Goal: among 10 crystals of space group Imma, find one with a maximum zone-centre phonon frequency without LO shift of 687 cm⁻¹ within 10 cm⁻¹. The maximum zone-centre phonon frequency without LO shift is computed with PBEsol in VASP 6.6.1 for one candidate after another.

I collected the bulk modulus of the candidates from earlier calculations in the following table.

```
candidate  bulk modulus (GPa)
AlInO3                    197
BaPbO3                    113
MgGaInO4                  155
Si2Ge                      85
Si2PbN4                   221
TiSnS4                     42
YAlO3                     200
MgAlGaO4                  184
MgScGaO4                  162
LaAlO3                    196
```

For crystals of space group Imma, earlier results link a higher bulk modulus to a higher maximum zone-centre phonon frequency without LO shift in most cases. That guided which candidate I took. First run: MgAlGaO4, giving 709 cm⁻¹. Above the target, so next comes MgGaInO4, whose bulk modulus is lower at 155 GPa. It gives 628 cm⁻¹. Linear estimate from the last two results: a bulk modulus of about 176 GPa. Nearest remaining candidate: MgScGaO4, with 162 GPa. Result: 652 cm⁻¹. I am closing this search without a match after three runs. To reach 687 cm⁻¹, the results and the search rule put the required bulk modulus between 162 GPa and 184 GPa, and I have no untried candidate in that interval. The nearest result came from MgAlGaO4, with 709 cm⁻¹.